The task is to find which of 14 crystals that contain hafnium has a longitudinal speed of sound of 4.0 km/s, within 0.1 km/s. For this, the longitudinal speed of sound of one candidate after another is calculated with SevenNet-0, using SevenNet.

From earlier calculations, the volume per atom is already available for every candidate. These values are shown below.

| candidate | volume per atom (Å³) |
|---|---|
| HfW2MoN2 (P4mm) | 12.6 |
| Hf2Cu3 (P4/nmm) | 16.0 |
| Hf3VC4 (Pm-3m) | 11.8 |
| ZrHfPb2O6 (R3m) | 15.0 |
| HfSiGeSnO8 (Imm2) | 10.7 |
| HfTi2C3 (Immm) | 11.1 |
| ZrHf2NbO8 (P-42m) | 11.3 |
| RbKHfCl6 (F-43m) | 30.4 |
| HfTiSiGeO8 (I-4m2) | 11.0 |
| HfNbN2 (P-3m1) | 11.3 |
| ZrHfGe2O8 (Cm) | 13.3 |
| ZrHfAl4C5 (R3m) | 12.0 |
| ZrHf2CN (R3m) | 15.0 |
| ZrHfVO6 (P3m1) | 10.5 |

Earlier results for crystals that contain hafnium show that those with a larger volume per atom mostly have a lower longitudinal speed of sound. This is used to guide the choice of the next candidate. A value of 6.3 km/s is obtained for HfNbN2, the first candidate. The value is too high. The next candidate is therefore ZrHfPb2O6, whose volume per atom of 15.0 Å³ is larger, and 4.7 km/s is found for it. By a linear estimate through the last two points, a volume per atom of about 16.6 Å³ would be needed. Of the candidates not yet calculated, Hf2Cu3 comes nearest, at 16.0 Å³, and its result is 3.9 km/s. This result lies within the tolerance, and the search among the crystals is stopped here after three runs.